At what biaxial strain in the (001) plane does the volume per atom of Ag2PbO2 (C2/c) come to 18.7 Å³, within 0.1 Å³? To answer this, we ran calculations with PBE in VASP at a sequence of settings. Only the settings -1.5, 0, +1.5 and +3 % were available for runs, and no values between them have been computed.

The first run, at +3 %, gave 19.3 Å³.

The value obtained so far was too high, and since stretching a crystal usually gives it more volume, the search moved to 0 %, which gave 18.7 Å³. The result matches the target of 18.7 Å³ within the tolerance, and with two runs made the search was finished.